## Search over biaxial strain in the (0001) plane for a chosen strain normal to the plane of Ti2Si3C5 (R3m)

Using r2SCAN in VASP, I searched for the biaxial strain in the (0001) plane at which Ti2Si3C5 (R3m) has a strain normal to the plane of 1.100 %, to within 0.100 %. The available runs cover -2.4, -1.2, +1.2 and +2.4 % and nothing in between.

The first run, at −1.2 %, gives 0.588 %. With the value too low, I used what is known from physics: a crystal that is stretched in a plane usually gets thinner across it. That pointed me to −2.4 %, and the run gave 1.157 %. This lies close enough to the target of 1.100 %, and I stopped after two runs.